### Thickness of a film with (110) faces as a control on the surface energy of PbSe (rock salt)

Using LDA in VASP 6.6.1, we look for the thickness of a film with (110) faces that brings the surface energy of PbSe (rock salt) to 0.58 J/m², within 0.01 J/m². We treat the settings as a discrete list: 6.4, 10.7, 14.9 and 19.2 Å. A run at any value outside this list is not possible.

A first calculation at 6.4 Å gives 0.66 J/m².

Our first choice is the setting at one end of the range, and the result is too high. Only one side is left to search. We continue with 14.9 Å, which gives 0.55 J/m².

The results at 6.4 Å and 14.9 Å enclose the target. A run at 10.7 Å, between them, gives 0.58 J/m².

The result matches 0.58 J/m² within the tolerance, which ends the search.